For TaN (I4_1md), the biaxial strain in the (110) plane that brings the mean nearest-neighbour distance to 2.1829 Å within 0.0020 Å was sought through calculations with r2SCAN in the unnamed code. Runs are restricted to the settings -1.5, -1, -0.5 and 0 %.

The calculation at −0.5 %, the first of the series, gave 2.2040 Å. The result up to this point was too high. This, together with the fact that stretching a crystal usually moves its atoms apart, led to −1 % being calculated next, and 2.1932 Å was obtained. By a linear estimate, the target is reached at about −1.48 %. The run at the nearest setting, −1.5 %, yielded 2.1824 Å. With this, the target was reached to within the tolerance after three runs in total.